### Which of the crystals of space group P2/m has the wanted shear modulus?

Using PET-OMat-S in UPET, we calculate the shear modulus of 12 crystals of space group P2/m one at a time until one comes to 25 GPa, within 6 GPa.

Before starting, we gather the formation energies of the candidates from earlier calculations, as shown in the table below.

| candidate | formation energy (eV/atom) |
|---|---|
| FeRuTe2Se2 | -0.2552 |
| TiTa2VSi4 | -0.1447 |
| Mg5Hg | -0.0739 |
| Ge3C | 0.5140 |
| FeNi2Pt3 | -0.1609 |
| Ti2TaNbW4 | -0.0224 |
| ZrHf2C2N | -1.3163 |
| Co2CuAgSn4 | -0.0053 |
| HfTiNbWN4 | -1.1107 |
| Nb3W | -0.0033 |
| TaNb2C3 | -0.5633 |
| CoNi2AuSn4 | -0.1801 |

Within crystals of space group P2/m, earlier results show the formation energies and shear moduli mostly moving in opposite directions, with a higher formation energy usually meaning a lower shear modulus. This is what guides our choice. The first candidate is FeRuTe2Se2, and its shear modulus comes out as 62 GPa. The result is above the target, so we pick a crystal with a higher formation energy. Nb3W, at -0.0033 eV/atom, gives 24 GPa. This crystal meets the target of 25 GPa within the tolerance, which ends the search after two runs.